## Search among crystals that contain nitrogen for a target mean nearest-neighbour distance

The aim is to identify which of 11 crystals that contain nitrogen has a mean nearest-neighbour distance of 2.151 Å within 0.010 Å. Candidates are calculated one after another with PET-OMAD-S in UPET. Before the search, the mean atomic mass of each candidate is already available, as shown in the following table.

| candidate | mean atomic mass (u) |
|---|---|
| ZnSnN2 (Pna2_1) | 53.0 |
| Ga2InN3 (Imm2) | 49.4 |
| V3Al3N8 (R-3m) | 24.7 |
| TaNbN2 (P2/m) | 75.5 |
| In2SbN (P-4m2) | 91.4 |
| Ga3AlN4 (Cc) | 36.5 |
| TaV2RuCN3 (P3m1) | 54.7 |
| Hf2MoN3 (P-3m1) | 82.5 |
| YAl2GaN4 (I4/mmm) | 33.6 |
| Hf2Ti3VN6 (Cm) | 53.0 |
| Ga4P3N (P-43m) | 48.2 |

Among crystals that contain nitrogen, earlier results show that the mean nearest-neighbour distance is mostly larger where the mean atomic mass is higher. The candidates are chosen with this in mind.

The search starts with ZnSnN2, which gives 2.044 Å. The last result falls short of the target. A candidate with a higher mean atomic mass is therefore calculated: TaNbN2 (75.5 u), which yields 2.155 Å. The search ends here, since this crystal reaches the target of 2.151 Å within the tolerance after two runs.